The target was a formation energy of -0.507 eV/atom, within 0.100 eV/atom, among 11 crystals of space group F-43m. Each candidate was calculated separately with PBEsol in Quantum ESPRESSO 7.5. For all candidates, the mean atomic mass had been known in advance:

| candidate | mean atomic mass (u) |
|---|---|
| BaZrNbSnO6 | 54 |
| LiHfAlPd | 80 |
| CsTlSnCl6 | 74 |
| RbCaHfNbO6 | 49 |
| HfAl2Ru | 83 |
| In2SbAs | 107 |
| ZnGaAgPt | 110 |
| TaCoNiRu | 100 |
| TiAl2Ru | 51 |
| TiNi4GeO8 | 35 |
| ZnFe5O8 | 34 |

The choice of candidates followed earlier results for crystals of space group F-43m, in which a higher mean atomic mass mostly came with a higher formation energy.

The first candidate was CsTlSnCl6, with a formation energy of -1.331 eV/atom. The value lay below the target. TaCoNiRu, with a higher mean atomic mass of 100 u, was calculated next and gave -0.010 eV/atom. A linear estimate through the last two results suggested a mean atomic mass near 90 u. The nearest remaining candidate, HfAl2Ru at 83 u, yielded -0.473 eV/atom. The result matched the target of -0.507 eV/atom within the tolerance, so this crystal was the one sought.